A wanted longitudinal speed of sound sought among crystals of two elements

To identify which of 16 crystals of two elements reaches a longitudinal speed of sound of 3.1 km/s, within 0.3 km/s, the candidates are calculated in turn with optB86b-vdW in VASP 6.6.1.

The candidates are listed below together with their mean nearest-neighbour distance, taken from earlier calculations.

| candidate | structure | mean nearest-neighbour distance (Å) |
|---|---|---|
| AlCo | CsCl type | 2.455 |
| AlN | rock salt | 2.028 |
| InN | zinc blende | 2.174 |
| NbIr | P4/mmm | 2.800 |
| AlN | zinc blende | 1.901 |
| CaPd | CsCl type | 3.023 |
| CrN | I4/mmm | 2.050 |
| SiGe | zinc blende | 2.425 |
| CuIr | P4/mmm | 2.652 |
| ZrGe | rock salt | 2.731 |
| ThBi | NiAs type | 3.260 |
| LiZn | Fd-3m | 2.654 |
| TaC | zinc blende | 2.086 |
| InAs | zinc blende | 2.660 |
| AlIr7 | Fm-3m | 2.723 |
| NbGe | rock salt | 2.628 |

Earlier results for crystals of two elements indicate that a larger mean nearest-neighbour distance mostly comes with a lower longitudinal speed of sound, and the candidates are chosen with this in mind.

1. For ZrGe, taken first, the longitudinal speed of sound is found to be 5.2 km/s.
2. This is too high, so a crystal with a larger mean nearest-neighbour distance is taken next: CaPd, with 3.023 Å. It gives 4.0 km/s.
3. Linear estimation from the last two results gives a mean nearest-neighbour distance of about 3.242 Å. The nearest remaining candidate, ThBi (3.260 Å), is calculated and gives 3.1 km/s.

The target value of 3.1 km/s is reached with this crystal, after three runs in total.